I ran PBE in CP2K 2026.2 to find the pressure at which NaCl (rock salt) reaches a minimum direct gap of 5.264 eV. The tolerance was 0.020 eV. Any run would have to use one of 0, 1, 2, 3 and 4 GPa.

I started at 0 GPa. That gives 4.922 eV. My first run sat at the very end of the available settings. Its value came out too low. So the search can only move in one direction. I ran 1 GPa next. The result is 5.065 eV. A linear estimate through the last two runs points to about 2.4 GPa. 2 GPa is the nearest setting available, and it gives 5.197 eV. That step went the right way but not far enough. So I went further, to 3 GPa. It gives 5.316 eV. No setting meets the tolerance. 2 GPa and 3 GPa are neighbours, and the target of 5.264 eV falls between their results. Both miss it by too much. The nearest is 3 GPa at 5.316 eV. Interpolating linearly, the target would be reached near 2.6 GPa.